Using MACE-MPA-0 in MACE, we searched for the biaxial strain in the (001) plane giving a density of 6.962 g/cm³ for NaTmO2 (I4_1/amd), to within 0.020 g/cm³. Only the settings -3, -1.5, 0, +1.5 and +3 % were accessible to the calculations.

The search began at -1.5 %, with a result of 7.016 g/cm³.

The value was too high. Since stretching a crystal usually lowers its density, the next run used 0 %, which gave 6.932 g/cm³.

The target of 6.962 g/cm³ fell between the results of two adjacent settings, -1.5 % and 0 %. Neither was within the tolerance, so the search found no setting. The closest result, 6.932 g/cm³, came from 0 %. A linear estimate placed the target near -0.5 %.